The task is to find, among 12 crystals of four elements, one whose net spin moment per atom equals 0.27 μB within 0.02 μB. Calculations with PBE in CP2K 2026.2 are done one candidate at a time. A prior relaxation with rev-vdW-DF2 provided the crystal structures.

Each candidate's density of states near the Fermi level is available from earlier calculations. These values appear in the table that follows.

| candidate | structure | DOS within 0.2 eV of the Fermi level (states/eV per atom) |
|---|---|---|
| NbFeTe2Se2 | P2/m | 0.76 |
| Cr2PtTe4Se2 | P3m1 | 0.41 |
| V2TeSeS2 | P3m1 | 0.36 |
| NbCrSe2S2 | P2/m | 0.35 |
| TiSi2SnC2 | P3m1 | 0.45 |
| Ti2VSe4S2 | P3m1 | 0.34 |
| ZrVSnSe6 | P3m1 | 0.37 |
| ReMoSeS3 | P3m1 | 0.48 |
| ZrPtMoSe6 | R3 | 0.86 |
| VPtSnSe6 | P3m1 | 0.36 |
| Mn2P2Te3S3 | Cm | 0.30 |
| VSnTe3Se | P3m1 | 0.42 |

Among crystals of four elements, a higher density of states near the Fermi level mostly goes with a smaller net spin moment per atom. We use this to guide the search.

1. The search starts with VSnTe3Se, which gives 0.17 μB.
2. The result lies below the target. We therefore turn to a crystal with a lower density of states near the Fermi level: V2TeSeS2, at 0.36 states/eV per atom. Its value is 0.28 μB.

With this result the target is met. The search ends here.